## Matching a target formation energy within a set of crystals that contain manganese

The question is which of 12 crystals that contain manganese reaches a formation energy of -2.07 eV/atom within 0.03 eV/atom. Calculations with PBEsol in the unnamed plane-wave code address one candidate at a time.

Mean nearest-neighbour distance from earlier calculations, by candidate:

| candidate | mean nearest-neighbour distance (Å) |
|---|---|
| ThMn2Ge2 (I4/mmm) | 2.55 |
| MnHg2S3 (I-4m2) | 2.44 |
| MnFe3Ni5Pt3 (Pmmm) | 2.51 |
| HfMn3Fe3Ge6 (P2) | 2.49 |
| MgMnGe (P4/nmm) | 2.56 |
| TiMnCo (Imma) | 2.42 |
| Mn2Ni3Pt3 (P4mm) | 2.54 |
| MnCo3Pd2Pt2 (Pmmm) | 2.56 |
| DyMn2Si2 (I4/mmm) | 2.46 |
| MnCo (WC type) | 2.40 |
| MnNi2Hg (Heusler) | 2.58 |
| VMn2PO7 (Cm) | 1.69 |

Guide for the choice: in earlier results on crystals that contain manganese, those with a larger mean nearest-neighbour distance mostly had a higher formation energy.

The first candidate is TiMnCo, with a formation energy of -0.33 eV/atom. A candidate with a smaller mean nearest-neighbour distance should bring the value down. The next one is VMn2PO7, whose mean nearest-neighbour distance is 1.69 Å, and it gives -2.06 eV/atom. This is the crystal that was sought. The search ends.